To find a crystal among 13 tin-doped crystals with a gap between filled and empty levels of 1.233 eV (within 0.200 eV), candidates were calculated one after another at the HSE06 level using the unnamed plane-wave code. From earlier calculations, the distance to the site's neighbours is available for all candidates. These values are listed below.

| candidate | crystal structure | defect | mean distance to neighbours (Å) |
|---|---|---|---|
| Ag2GeS3 | Cmc2_1 | Sn-doped, cell of 36 atoms | 2.4127 |
| Sr3SiO | Imma | Sn-doped, cell of 40 atoms | 3.6150 |
| GeSe2 | I-42d | Sn-doped, cell of 48 atoms | 2.8290 |
| Sr2ZnBiP | P2_1/m | Sn-doped, cell of 30 atoms | 2.6623 |
| Al4Ga2P3N3 | P3m1 | Sn-doped, cell of 48 atoms | 2.4215 |
| Si2CN4 | Aea2 | Sn-doped, cell of 28 atoms | 1.8666 |
| Na3InP2O8 | C2/m | Sn-doped, cell of 56 atoms | 1.9267 |
| PbS | rock salt | Sn-doped, cell of 32 atoms | 3.0792 |
| ZnTe | wurtzite | Sn-doped, cell of 36 atoms | 3.0216 |
| Ga2TeSe2 | I4_1md | Sn-doped, cell of 40 atoms | 2.7839 |
| Sc2Ge2O7 | C2/m | Sn-doped, cell of 33 atoms | 1.9322 |
| GaCd2AgTe4 | I-42m | Sn-doped, cell of 32 atoms | 2.9062 |
| SiO2 | P3_221 | Sn-doped, cell of 27 atoms | 1.9118 |

Since earlier results for tin-doped crystals show that a larger distance to the site's neighbours mostly goes with a smaller gap between filled and empty levels, the candidates are chosen with this in mind.

The first candidate is Sn-doped GeSe2, with a calculated gap between filled and empty levels of 1.878 eV.

With the result above the target, we turned to Sn-doped ZnTe, whose distance to the site's neighbours of 3.0216 Å is larger, and found 1.137 eV.

With this result, the search has found the crystal it was looking for, after two runs.